This section searches 8 crystals that contain niobium for one with a maximum zone-centre phonon frequency without LO shift of 939 cm⁻¹ to within 20 cm⁻¹, calculating the maximum zone-centre phonon frequency without LO shift of each candidate in turn with PET-OMAD-S in UPET. Table: mean nearest-neighbour distance of the candidates, from earlier calculations.

| candidate | structure | mean nearest-neighbour distance (Å) |
|---|---|---|
| TaNb4CN4 | P3m1 | 2.21 |
| ScNbGe4 | F222 | 2.68 |
| NbWSi4 | Cmmm | 2.64 |
| HfTa2NbC4 | Pmm2 | 2.22 |
| Ta2NbW3 | Cmmm | 2.78 |
| Rb2NbBiO6 | Fm-3m | 2.19 |
| NbWO5 | Pmc2_1 | 1.84 |
| HfNbAlC | P-3m1 | 2.37 |

Among crystals that contain niobium, a larger mean nearest-neighbour distance mostly goes with a lower maximum zone-centre phonon frequency without LO shift, according to earlier results. The choice of the next candidate follows this trend.

Starting with Ta2NbW3 gives 209 cm⁻¹.

Below target, so the next choice is NbWO5, with a smaller mean nearest-neighbour distance of 1.84 Å. It yields 926 cm⁻¹.

This meets the target within the tolerance, and the search among the crystals ends here.